### Selecting from crystals that contain yttrium by formation energy

The task is to find which of 12 crystals that contain yttrium has a formation energy of -0.42 eV/atom, within 0.10 eV/atom. The formation energy is calculated for one candidate at a time, with r2SCAN in VASP.

Earlier calculations provide the mean nearest-neighbour distance for each of the candidates, which we collect in the table below.

```
candidate  structure  mean nearest-neighbour distance (Å)
YSc2TiO6         R32                                 2.01
LiYCu2P2       P-3m1                                 2.46
LaYAl2O6         R32                                 1.99
Y2CdSe4       spinel                                 2.73
LuYZrTa         Pmm2                                 3.10
YSc2N3        I4/mmm                                 2.23
Y2AlCu3O6       C2/m                                 1.91
LaYH2O4          P-1                                 1.63
YSc2GaN4        Pmmm                                 2.21
LuYTa2O8          P2                                 1.98
YMgTl          P-62m                                 3.02
YSc4N5          R-3m                                 2.29
```

To decide which candidate to try, we rely on earlier results for crystals that contain yttrium, in which those with a larger mean nearest-neighbour distance mostly also have a higher formation energy.

For the first candidate, LuYTa2O8, the calculation gives -3.58 eV/atom.

The value is too low. A larger mean nearest-neighbour distance should help, so we take LuYZrTa, whose mean nearest-neighbour distance is 3.10 Å, and obtain 0.24 eV/atom.

On a straight line through the last two points, the target corresponds to a mean nearest-neighbour distance of about 2.91 Å. We therefore take YMgTl, whose mean nearest-neighbour distance of 3.02 Å is the closest left, and obtain -0.47 eV/atom.

This is the crystal we were looking for, so the search ends here after three runs.